At which biaxial strain in the (001) plane does the in-plane stress of HfC (rock salt) equal 5.27 GPa, within 0.60 GPa? PBE calculations in CP2K are used to answer this. Runs are available at -1, -0.5, +0.5 and +1 % and at no intermediate or further settings.

A first run at -1 % results in -6.02 GPa.

So far the result is too low. From physics, more stretching needs more tensile stress. Accordingly, -0.5 % was run next, and it gave -2.92 GPa.

A linear estimate based on the last two runs gives +0.82 %. This is rounded to the nearest available setting, +1 %, which gives 5.32 GPa.

This meets the target within the tolerance. The search stops here, with three runs made in total.